## Setting the biaxial strain in the (001) plane for a given density of HfTi3O8 (P2)

For HfTi3O8 (P2), the biaxial strain in the (001) plane is to be found at which the density comes to 5.67 g/cm³, with a tolerance of 0.01 g/cm³. The runs are done with PBEsol in VASP 6.6.1. Runs can be performed at the following settings only: 0, +1, +2 and +3 %.

A starting run at 0 % yields 5.86 g/cm³. It is known that stretching a crystal usually lowers its density. With the current value too high, the search was therefore moved to +1 %, which gave 5.80 g/cm³. Linear estimation from the last two runs points to about +3.2 %, so +3 % is used as the nearest setting. This yields 5.67 g/cm³. This result is accepted, as it falls within the tolerance of the target. The search required three runs.